The aim is to find, among 15 crystals of the Cu3Au type, one whose bulk modulus comes to 174.1 GPa, within 10.0 GPa. I ran LDA in SIESTA for one candidate at a time.

From earlier calculations I already have the formation energy of every candidate. They are listed here:

```
candidate  formation energy (eV/atom)
Au3Sn                          -0.026
GaAu3                          -0.064
MgAu3                          -0.419
Mg3Sn                          -0.187
FeNi3                          -0.068
Ni3Sn                          -0.175
Mg3Sb                          -0.221
PdPt3                          -0.028
PdIr3                           0.181
TaZn3                          -0.113
PtW3                           -0.042
Mg3Bi                          -0.165
NiPd3                           0.049
Ni3Pt                          -0.044
ZnAu3                          -0.138
```

The choice of candidates follows earlier results for crystals of the Cu3Au type: there, those whose formation energy is higher mostly have a bulk modulus that is higher as well. First I calculated Mg3Bi and got 47.8 GPa. That is too low, so I moved to a crystal with a higher formation energy: PdPt3, at -0.028 eV/atom. It gave 301.0 GPa. From a linear estimate through the last two results, the target lies near a formation energy of -0.097 eV/atom. The closest remaining candidate is TaZn3, at -0.113 eV/atom. It gave 173.8 GPa. This crystal is the one I was looking for, so the search ends here.